# Finding the biaxial strain in the (010) plane at which Li4TeO5 (P-1) reaches a target band gap

To locate the biaxial strain in the (010) plane at which Li4TeO5 (P-1) attains a band gap of 3.006 eV within 0.008 eV, we performed PBEsol calculations in ABINIT 10.8.3 at several settings. Only the settings -4.5, -3, -1.5 and 0 % are admissible in the runs, which means that the search proceeds over these values alone.

The first run, at 0 %, gives 2.844 eV.
With the first run placed at the outermost setting and its result below the target, every remaining candidate lies on one side. The next step is -1.5 %, and it gives 2.909 eV.
The change moved the value toward the target without reaching it. The next run is therefore made further on, at -4.5 %, and yields 3.008 eV.
The result therefore agrees with the target of 3.006 eV within the tolerance, and no further runs are needed.
If the runs are interpolated, the setting at which the value is exactly 3.006 eV comes to about -4.44 %.